# Finding the biaxial strain in the (10-10) plane that gives CoAuSi4 (R-3m) its wanted density

For CoAuSi4 (R-3m), we search for the biaxial strain in the (10-10) plane that brings the density to 6.93 g/cm³, within 0.01 g/cm³. Each run uses PET-OMAD-S in UPET. The available runs use -0.8, 0, +0.8 and +1.6 %, and nothing lies in between.

We start at 0 % and obtain 6.87 g/cm³. So far the value is too low. We know that stretching a crystal usually lowers its density. This points to −0.8 % as the next setting, and it yields 6.93 g/cm³. With this value inside the tolerance, no further run is needed.